This section describes how I searched 11 crystals of space group Cm for a band gap of 1.1 eV (within 0.1 eV), computing the band gap for each candidate in turn with PBE+D3(BJ) in GPAW. I took the geometries from a prior relaxation with PBEsol.

The table below gives the known mean atomic mass for every candidate.

```
candidate    mean atomic mass (u)
Si8Ge5C3                       39
Ga4InSb5                      100
In5Sb2As3                     104
Mg2Zn2CdO5                     37
Ga3InAs2P2                     67
GaIn3Bi2Sb2                   134
Al5Sb2As3                      60
Al3Ga3As5P                     58
Hg2SeS                        128
GaAlP2                         40
Zn3CdHg2Se6                    99
```

For crystals of space group Cm, earlier calculations show that the band gap mostly falls as the mean atomic mass rises: a higher mean atomic mass usually comes with a smaller band gap. This guided my choice. The first candidate is GaIn3Bi2Sb2, whose band gap comes out as 0.0 eV. Because this is too low, I picked Ga3InAs2P2 next, with a lower mean atomic mass (67 u). The calculation yields 0.8 eV. Drawing a straight line through the two most recent results gives a mean atomic mass of roughly 42 u. I therefore calculated GaAlP2 (40 u), the nearest candidate left, and obtained 1.6 eV. From a linear estimate based on the last two results, the target corresponds to a mean atomic mass near 57 u. The closest remaining candidate is Al3Ga3As5P, with 58 u. Its result is 1.3 eV. The last two results, joined by a straight line, point to a mean atomic mass of about 70 u. Among those left, Al5Sb2As3 is closest, at 60 u. It yields 1.1 eV. This crystal is therefore the one I was looking for.